Among 11 single layers that contain bromine, we look for an ionisation energy of 5.7 eV. A deviation of up to 0.1 eV is accepted. Candidates are calculated one by one with PBE+D3(BJ), using the unnamed code. Each candidate's band gap has been calculated before. The values are listed below.

| candidate | band gap (eV) |
|---|---|
| CdBr2 | 3.295 |
| LiBiBr2Cl2 | 3.051 |
| CaCdBr4 | 3.396 |
| HfBrN | 2.135 |
| IrBr3 | 1.779 |
| CaHBr | 4.241 |
| AlBr3 | 4.015 |
| CrBr2 | 0.456 |
| Nb2SeS3Br4 | 1.369 |
| AuBr | 1.948 |
| NaLiNb2Br12 | 1.485 |

For single layers that contain bromine, a larger band gap mostly means a higher ionisation energy. We use this to choose the next candidate.

1. We start with CrBr2. The result is 4.8 eV.
2. The result is below the target. Next: a crystal with a larger band gap, namely IrBr3 (1.779 eV). Result: 5.7 eV.

This crystal meets the target of 5.7 eV. The search ends after two runs.